# Screening of films with (110) faces for a prescribed surface energy

From 11 films with (110) faces, a crystal with a surface energy of 1.9 J/m², within 0.1 J/m², is to be found. Candidates are calculated singly with PET-MAD-S 1.6 in UPET. For each candidate, the mean nearest-neighbour distance from previous calculations is shown in the table below.

| candidate | crystal structure | film | mean nearest-neighbour distance (Å) |
|---|---|---|---|
| LiAg(110) | CsCl type | 9.0 Å | 2.69 |
| TlI(110) | CsCl type | 14.9 Å | 3.59 |
| AlInPt(110) | half-Heusler | 6.6 Å | 2.60 |
| InAlN2(110) | I-42d | 6.6 Å | 1.90 |
| BaTe(110) | rock salt | 17.5 Å | 3.45 |
| GeBiTe2(110) | P2/m | 6.2 Å | 2.82 |
| TaNbRu2(110) | P4/mmm | 8.5 Å | 2.64 |
| MgAu(110) | CsCl type | 18.7 Å | 2.82 |
| AlP(110) | zinc blende | 9.7 Å | 2.34 |
| LiCdAg2(110) | P4/mmm | 4.5 Å | 2.80 |
| MoB(110) | I4_1/amd | 4.4 Å | 2.01 |

In choosing among the candidates, use is made of the observation that, for films with (110) faces, a larger mean nearest-neighbour distance mostly goes with a lower surface energy.

First, LiAg(110) is calculated. Its surface energy is 0.6 J/m². The result is too low. InAlN2(110), whose mean nearest-neighbour distance is smaller at 1.90 Å, follows and gives 1.9 J/m². The search among the crystals ends here, since this one fulfils the condition.